We look for the biaxial strain in the (001) plane that brings the in-plane stress of Ni6SiGe (P4/mmm) to 5.64 GPa, with a tolerance of 0.60 GPa, using PBEsol calculations in VASP 6.6.1. The set of available settings is limited to -2, -1, +1 and +2 %.

The first calculation is made at -2 % and gives -7.34 GPa. At this stage the value is too low. We know that more stretching needs more tensile stress, so we move to +1 % and obtain 3.02 GPa. From a straight line through the two most recent points, the target lies near +1.8 %. At +2 %, the nearest available setting, the result is 5.64 GPa. The target of 5.64 GPa is met within the tolerance, and the search ends here.